The task is to find the biaxial strain in the (0001) plane at which Cd2TeSe (P3m1) has a band gap of 0.219 eV. A result within 0.004 eV counts. We use PBE+D3 in CP2K 2026.2. Runs are possible at -1.6, -0.8, 0, +0.8 and +1.6 %, and at no other setting.

The first run is at 0 %. It gives 0.198 eV. The result lies below the target. One run gives no direction, so we test -0.8 %. That gives 0.176 eV. Draw a straight line through the last two runs. It reaches the target at about +0.76 %. The nearest available setting is +0.8 %. It gives 0.217 eV. The result lies within the tolerance. The search is over after three runs.